We have 13 crystals of three elements and want one with a band gap of 1.10 eV, give or take 0.20 eV. The band gap is calculated with PBEsol, using VASP, for one crystal at a time.

We do know one thing in advance: the mean atomic mass of each candidate, listed below.

| candidate | structure | mean atomic mass (u) |
|---|---|---|
| ScGaI6 | P-1 | 109.51 |
| K8Pt4H | Pm | 84.16 |
| LiHF2 | C2/m | 11.49 |
| FeRuS4 | P2_1/c | 47.53 |
| GaAl3As4 | P-43m | 56.29 |
| AlGa3P4 | P1 | 45.01 |
| BeTeSe4 | I-4 | 75.42 |
| SrMg3O4 | P4/mmm | 28.07 |
| H2CBr2 | C2/c | 34.77 |
| K3SBr | Pm-3m | 45.85 |
| LuAg3P2 | Imm2 | 93.42 |
| Al2GaN3 | Immm | 27.62 |
| In3SCl | Pm-3m | 82.39 |

We can use what is known about crystals of three elements. In earlier results, those with a higher mean atomic mass mostly had a smaller band gap, and we choose the next candidate accordingly.

Our first calculation is for H2CBr2, with a result of 4.16 eV. Too high. We therefore choose BeTeSe4, with a higher mean atomic mass of 75.42 u, and obtain 0.00 eV. From the last two results, a straight line suggests a mean atomic mass of roughly 64.67 u. Among the candidates still open, GaAl3As4 is closest with 56.29 u. It gives 1.06 eV. So this crystal fits the target within the tolerance, and we stop here.